Target elastic constant C11: a search among crystals of space group P4/nmm

Among 13 crystals of space group P4/nmm, we look for one whose elastic constant C11 lies within 20.0 GPa of 476.0 GPa. The calculations use MACE at the MACE-MPA-0 level, one candidate at a time. Earlier calculations give the following values of volume per atom for the candidates.

| candidate | volume per atom (Å³) |
|---|---|
| ZrSiSe | 18.6 |
| CaScSi | 24.2 |
| PdRuGe | 15.4 |
| CoAg | 14.7 |
| CrWN | 10.9 |
| NaSnP | 27.7 |
| TaNb | 18.3 |
| NbMoC | 13.2 |
| CdCoAs | 17.0 |
| CoPd2IrGe2 | 15.1 |
| HfTaC2 | 11.8 |
| ZrSiS | 16.8 |
| ZrSiO | 13.3 |

In earlier results for crystals of space group P4/nmm, crystals whose volume per atom is larger mostly have an elastic constant C11 that is lower. This trend steers the search.

The search starts with HfTaC2. Its elastic constant C11 comes out at 632.3 GPa.

Since the value is too high, ZrSiS is tried next because of its larger volume per atom of 16.8 Å³. Its result is 287.0 GPa.

A linear estimate from the last two results suggests a volume per atom of roughly 14.1 Å³. The nearest remaining candidate is CoAg, at 14.7 Å³, which yields 180.9 GPa.

This goes against expectation: CoAg brings the value further from the target, so factors other than the volume per atom play a part. The search proceeds. As the value falls short of the target, a crystal with a smaller volume per atom is chosen next. This is NbMoC, at 13.2 Å³, and the result is 471.7 GPa.

The search stops at NbMoC, which gives 471.7 GPa and so meets the target of 476.0 GPa after four runs.